Among 12 crystals of three elements, we looked for one with a formation energy of -1.28 eV/atom, within 0.08 eV/atom. The formation energy was calculated with r2SCAN in the unnamed code, candidate by candidate.

The table shows the mean nearest-neighbour distance of the candidates, as found in earlier calculations.

| candidate | mean nearest-neighbour distance (Å) |
|---|---|
| YIn3O6 (R3) | 2.1427 |
| TiGeO4 (P6_3mc) | 1.7426 |
| TiTaN (P3m1) | 2.1226 |
| TiNbN2 (P4/mmm) | 2.1574 |
| CdSn5S6 (C2/m) | 2.7456 |
| Al5Ni2Cu3 (Cm) | 2.4284 |
| VRuSi (half-Heusler) | 2.4610 |
| InSbTe4 (Cmmm) | 2.9421 |
| ZnCdO2 (R-3m) | 2.2058 |
| Al2CuRu3 (P4/mmm) | 2.5664 |
| LaAuGe (P6_3mc) | 2.8031 |
| Nb4SiC3 (P6_3/mmc) | 2.2715 |

For crystals of three elements, earlier data linked mean nearest-neighbour distance and formation energy. A larger mean nearest-neighbour distance mostly came with a higher formation energy. That guided which candidate we tried.

The first candidate was TiNbN2. Its formation energy came out as -1.53 eV/atom. This was too low. We picked Nb4SiC3, with a larger mean nearest-neighbour distance of 2.2715 Å. The result was -0.66 eV/atom. The linear estimate gave a mean nearest-neighbour distance of about 2.1902 Å. ZnCdO2, at 2.2058 Å, was the nearest candidate left. Its result was -1.35 eV/atom. This was the crystal we were looking for. The search stopped.